The share of Si replaced by Ga at which the lattice parameter a of Si4GeSn3 (P-43m) reaches 5.8093 Å, within 0.0010 Å, is determined from calculations with LDA in CP2K. Only the settings 0, 6.25, 12.5 and 25 % could be sampled in the runs.

The first calculation, at 25 %, gives 5.8371 Å. With the first run placed at the extreme setting and its value too high, all remaining candidates lay on one side. Of these, 12.5 % was calculated next and yielded 5.8225 Å. Assuming a linear dependence between the last two points, the target would be reached at about 1.2 %. At 0 %, the nearest setting available, 5.8089 Å is obtained. The target value, 5.8093 Å, is thus reached within the tolerance, and the search was stopped.